Among 13 crystals with the half-Heusler structure that contain arsenic, we seek one whose Young's modulus is 179 GPa within 6 GPa, calculating candidates one by one with PBEsol in VASP. The table below lists the mean nearest-neighbour distance of each candidate, taken from calculations carried out previously.

| candidate | mean nearest-neighbour distance (Å) |
|---|---|
| VNiAs | 2.399 |
| ZrCoAs | 2.498 |
| ScNiAs | 2.494 |
| MgNiAs | 2.477 |
| TiCoAs | 2.398 |
| CaAuAs | 2.809 |
| TiIrAs | 2.544 |
| LiHgAs | 2.716 |
| ZrRhAs | 2.613 |
| YPtAs | 2.744 |
| HfIrAs | 2.626 |
| LiCdAs | 2.702 |
| ScPdAs | 2.623 |

The choice is guided by earlier results for crystals with the half-Heusler structure that contain arsenic, in which the Young's modulus is mostly lower where the mean nearest-neighbour distance is larger.

First in line is YPtAs, with a calculated Young's modulus of 102 GPa.

To raise the result, a candidate with a smaller mean nearest-neighbour distance is needed, and TiIrAs (2.544 Å) is calculated next, giving 178 GPa.

This is the crystal that was sought, and the search ends after two runs.